The following question is considered: at which biaxial strain in the (001) plane is an in-plane stress of -6.33 GPa obtained for Ta2O5 (Cmmm), within 0.60 GPa? It is answered by calculations with PBEsol in VASP 6.6.1. The settings open to calculation are restricted to -1, -0.5, +0.5 and +1 %.

A first calculation is made at +0.5 %, giving 2.90 GPa. Because the current result is too high and more stretching needs more tensile stress, the search proceeds to -1 %. The value found there is -6.34 GPa. The deviation from the target of -6.33 GPa is within the tolerance, so the search stops here, after two runs in all.